This search runs through 10 crystals that contain indium one at a time, calculating the formation energy with r2SCAN+D3(BJ)-ATM in the unnamed code, until one gives -0.55 eV/atom within 0.07 eV/atom. The candidates and their known mean atomic masses:

\begin{tabular}{lr}
\hline
candidate & mean atomic mass (u) \\
\hline
AlIn5Sb4As2 (Cm) & 103.2 \\
Li2In2SeS3 (C2) & 52.3 \\
Li2GaInO4 (C2/m) & 32.8 \\
Al5GaIn2As8 (I-4m2) & 64.6 \\
InBPN (P3m1) & 42.7 \\
In2SiGeO7 (Cm) & 40.2 \\
InCuTe2 (I-42d) & 108.4 \\
Al2InBSb4 (R3m) & 83.3 \\
InCuTe2 (P-4m2) & 108.4 \\
InCuSe2 (P-4m2) & 84.1 \\
\hline
\end{tabular}

Earlier results for crystals that contain indium show that those with a higher mean atomic mass mostly have a higher formation energy. This guides the choice of candidates. The first candidate is Li2GaInO4. Its formation energy comes out as -2.07 eV/atom. Below target, so the next candidate is InCuSe2, with a higher mean atomic mass of 84.1 u. It gives -0.54 eV/atom. This matches -0.55 eV/atom within the tolerance. The search ends here.